So, for WMoSe2S2 (P-6m2): which biaxial strain in the (0001) plane brings its mean nearest-neighbour distance to 2.460 Å, to within 0.002 Å? We'll work it out with PBE+D3(BJ), using GPAW. The runs are limited to -3, -1.5, 0, +1.5 and +3 %, with nothing in between.

First try: 0 %, which gives 2.469 Å. So far the result is too high. The physics helps here: stretching a crystal usually moves its atoms apart. Following that, we pick -3 %, which comes out at 2.451 Å. A straight line through the last two runs hits the target at about -1.5 %. The nearest setting we can use is -1.5 %, which gives 2.459 Å. That lands inside the tolerance around the target of 2.460 Å, so we stop.

All the runs we just went through are collected below, in the order they were made.

| strain (%) | mean nearest-neighbour distance (Å) |
|---|---|
| 0 | 2.469 |
| -3 | 2.451 |
| -1.5 | 2.459 |